I wanted to find out which of 10 crystals that contain hafnium had a band gap of 0.43 eV, within 0.10 eV. The candidates were calculated one at a time with LDA in SIESTA. Before these calculations, all structures had been relaxed with PBEsol.

The following table lists the candidates with their mean atomic mass, which did not need to be calculated.

```
candidate         mean atomic mass (u)
Zr3HfSe8 (P-43m)                  90.3
Hf2CN (Imma)                      95.7
Hf4CN2 (I4/mmm)                  107.7
HfCrRuN3 (I4mm)                   62.3
Zr2Hf3O10 (R-3m)                  58.5
Sr2HfO4 (I4/mmm)                  59.7
HfGe2SnO8 (P2/m)                  47.5
Hf3InN4 (Pm-3m)                   88.3
Zr2HfTiO8 (R3m)                   44.7
HfNbO4 (P2_1/c)                   55.9
```

Among crystals that contain hafnium, a higher mean atomic mass had mostly come with a smaller band gap in earlier results, so this trend was followed when picking candidates.

1. I started with Sr2HfO4, which gave 3.52 eV.
2. To bring the value down, a candidate with a higher mean atomic mass was needed. The choice was Hf4CN2, at 107.7 u, and its result was 0.00 eV.
3. The last two results, joined by a straight line, pointed to a mean atomic mass of about 101.8 u. The next candidate was therefore Hf2CN, with 95.7 u, and it gave 0.00 eV.
4. Since the result was below the target, I moved to a lower mean atomic mass and took Zr3HfSe8 (90.3 u). This gave 0.41 eV.

This matched the target of 0.43 eV, and the search was stopped.